For YNb6Sn6 (P6/mmm), the share of Nb replaced by V was sought at which the volume per atom equals 19.0 Å³ to within 0.1 Å³, using VASP with r2SCAN. Only the settings 0, 16.7, 66.7, 83.3 and 100 % can be used for the runs.

An initial calculation at 100 % resulted in 18.5 Å³.

A value that was too low was obtained with the first run, which used an extreme setting. Settings on one side only are left to be tried. 66.7 % was run next and yielded 19.5 Å³.

From a straight line through the last two points, the target is expected at approximately 83 %, so the nearest available setting, 83.3 %, was used next, giving 19.0 Å³.

This is within the tolerance of the target, and the search was ended after three runs.